Aim: a crystal among 10 crystals of two elements with a Debye temperature of 320 K, within 6 K. Method: SevenNet-l3i5 in SevenNet 0.13.0, one candidate at a time.

The table lists the known mean atomic mass of each candidate.

| candidate | structure | mean atomic mass (u) |
|---|---|---|
| Nb2W3 | R-3m | 147 |
| TaAs | NiAs type | 128 |
| Si11C | P3m1 | 27 |
| Pt3Sn | Cu3Au type | 176 |
| Fe7Cu | Fm-3m | 57 |
| AlMo3 | Fm-3m | 79 |
| AuPt | P4/mmm | 196 |
| CoPd3 | Cu3Au type | 95 |
| NiPd | Imma | 83 |
| Hf8C5 | R-3m | 114 |

In earlier results for crystals of two elements, the ones with a higher mean atomic mass have mostly shown a lower Debye temperature. This guides which candidate I try next. For the first candidate, AuPt, the result is 188 K. Since the result falls short of the target, I choose TaAs, with a lower mean atomic mass of 128 u. It yields 324 K. That matches the target of 320 K within the tolerance, and I stop after two runs.